The task is to find which of 10 crystals that contain zinc has a bulk modulus of 127.3 GPa, within 5.0 GPa. The bulk modulus is calculated for one candidate at a time, with MACE-MPA-0 in MACE. Earlier calculations give the formation energy of each candidate. The table lists them.

| candidate | structure | formation energy (eV/atom) |
|---|---|---|
| ThLaZn4 | Pmma | -0.32 |
| ZnCd2HgO4 | P3m1 | -1.00 |
| HfZnO3 | R-3c | -2.80 |
| ZnAlPt6 | P4/mmm | -0.52 |
| Zn3Au | Cu3Au type | -0.12 |
| ZnHgSe2 | Cm | -0.45 |
| Zn4Cu | C2/m | -0.04 |
| Y3Zn2Pd | P4/mmm | -0.55 |
| Mg3ZnO4 | Cmmm | -2.49 |
| MgZn3O4 | P3m1 | -1.87 |

The candidates are crystals that contain zinc. For such crystals that contain zinc, earlier results link a higher formation energy with a lower bulk modulus in most cases. The choice relies on this link.

First candidate: Y3Zn2Pd. The calculation gives 63.7 GPa. The result is below the target. So a crystal with a lower formation energy comes next: MgZn3O4, at -1.87 eV/atom. It yields 128.4 GPa. This is the crystal sought. The search is complete.